Using r2SCAN in VASP, we look for the biaxial strain in the (111) plane that brings the density of Si (diamond) to 2.410 g/cm³, within 0.009 g/cm³. We can run calculations at -2.4, -1.2, 0, +1.2 and +2.4 % and at no other settings.

The search begins with a run at 0 %, giving 2.318 g/cm³.
So far the result is too low, and we know that stretching a crystal usually lowers its density. That points to -2.4 % as the next setting. It gives 2.408 g/cm³.
That is close enough to the target of 2.410 g/cm³, and the search stops after two runs.